Target: a band gap of 6.854 eV for GaIn3O6 (R3), to within 0.200 eV, by varying the share of In replaced by Al. Calculations were done with HSE06 in VASP. Before the calculations, the structures were relaxed using PBEsol. Only 0, 33.3, 66.7 and 100 % can be used as settings for the runs.

A first calculation at 66.7 % yields 4.835 eV. The value is below the target. With only one point the direction is unclear, so a second run at 33.3 % was made, giving 3.753 eV. This went in the wrong direction. Turning to the other side, the run at 100 % gives 6.726 eV. This is close enough to 6.854 eV, and the search ends after three runs.

The table below summarises each run in turn, in the order carried out.

```
share replaced (%)  band gap (eV)
66.7                        4.835
33.3                        3.753
100                         6.726
```